Calculations with MACE-MPA-0+D3(BJ) in MACE are used to find the biaxial strain in the (0001) plane at which Ga4Sb3As (R3m) has a density of 5.246 g/cm³, within 0.020 g/cm³. Calculations can be performed at 0, +1.5, +3 and +4.5 % only.

The first run, at 0 %, gives 5.478 g/cm³. +3 % is chosen next because the value is too high and stretching a crystal usually lowers its density. The calculation returns 5.247 g/cm³. That lies within the tolerance, which ends the search.